### Matching a target maximum zone-centre phonon frequency without LO shift among crystals that contain cadmium

This search uses Stillinger-Weber in LAMMPS to calculate the maximum zone-centre phonon frequency without LO shift of 11 crystals that contain cadmium, one at a time, until one comes to 206 cm⁻¹ within 9 cm⁻¹. Each candidate's bulk modulus is available from earlier work, summarised here:

| candidate | structure | bulk modulus (GPa) |
|---|---|---|
| Zn2CdHgTe4 | R3m | 48 |
| ZnCd2Hg2S5 | Cm | 66 |
| Cd4HgSe5 | I-4 | 53 |
| CdHg2SeS2 | Cmc2_1 | 61 |
| Cd4HgTe5 | I-4 | 43 |
| ZnCd5SeS5 | Cm | 63 |
| Cd4TeSeS2 | Cm | 54 |
| Cd4Hg4SeS7 | Pm | 63 |
| CdHg6Te4Se3 | R3m | 46 |
| Zn3CdTe3Se | Pmm2 | 54 |
| Zn2CdHgTe4 | I-4 | 48 |

Among crystals that contain cadmium, a higher bulk modulus has mostly gone with a higher maximum zone-centre phonon frequency without LO shift in earlier results. That is used here to pick candidates.

Candidate one is Cd4Hg4SeS7, and it gives 371 cm⁻¹. The result is above the target. Moving to a lower bulk modulus, we try CdHg6Te4Se3 (46 GPa), which gives 207 cm⁻¹. That matches 206 cm⁻¹ closely enough, so this crystal is the one.